Target: a mean nearest-neighbour distance of 2.443 Å for Ru4SiGe3 (R3), within 0.001 Å. The setting varied is biaxial strain in the (0001) plane, and the mean nearest-neighbour distance is calculated with SevenNet-0+D3(BJ) using SevenNet. Runs are available only at -2.25, -1.5, -0.75 and 0 %.

Starting at 0 % yields 2.433 Å. The first run used the setting at one end of the range, and its value came out too low. Only settings on one side remain, so -0.75 % is next. It gives 2.443 Å. Since this is within tolerance, the search ends after two runs.